Question: at which thickness of a film with (110) faces does the mean nearest-neighbour distance of AlN (zinc blende) reach 1.8165 Å, within 0.0020 Å? I answer it with r2SCAN calculations in VASP. The settings available to me are 6.2, 7.7, 9.3 and 10.8 Å, and no others.

The first setting I try is 7.7 Å. Result: 1.8362 Å. Too high. With a single run I cannot tell the direction, so I make a second run at 6.2 Å, which gives 1.8170 Å. This is close enough to 1.8165 Å, and the search ends.